The question for Zr2HfTiN4 (Pmm2) is this: at which biaxial strain in the (001) plane does its volume per atom come to 10.95 Å³, within 0.03 Å³? Calculations with PET-MAD-S 1.6 in UPET 0.3.1 will tell us. The calculations, however, can be carried out only at -2, -1, 0, +1 and +2 %, so any answer has to come from among these settings.

The search opens with a run at -1 %, which gives 11.13 Å³.

We know that stretching a crystal usually gives it more volume. With the current value too high, this points us toward -2 %, and the run there gives 10.96 Å³. This meets the target of 10.95 Å³ within the tolerance, which brings the search to an end.